We ask at which biaxial strain in the (001) plane the density of Si2GeSn (Pmm2) reaches 4.29 g/cm³, within 0.01 g/cm³. SevenNet-l3i5 calculations in SevenNet answer this. Calculations are available only at -2.4, -1.6, -0.8 and 0 %.

At 0 %, the result is 4.20 g/cm³. The current result is too low. It is known that stretching a crystal usually lowers its density. The search therefore moves to -1.6 %, which gives 4.26 g/cm³.

A linear estimate from the last two runs gives about -2.40 %. We run at -2.4 %, the closest setting, and obtain 4.30 g/cm³. The tolerance is met, and the search ends here.